The question addressed is at which share of Cd replaced by Mg the lattice parameter a of CdTe (zinc blende) reaches 6.479 Å, within 0.003 Å. This is answered by PET-OMAD-S calculations in UPET. The choice of setting is confined to 0, 25, 50, 75 and 100 %, as runs cannot be performed anywhere else.

A first run was made at 0 %, giving 6.496 Å.

Since the first run, at an extreme setting, gave a value that was too high, the settings on one side only are left. The next run is made with 50 %, giving 6.465 Å.

The linear estimate based on the last two runs is about 27 %. Since 25 % is the nearest available setting, it was chosen, giving 6.481 Å.

The tolerance is met, so the search is ended here.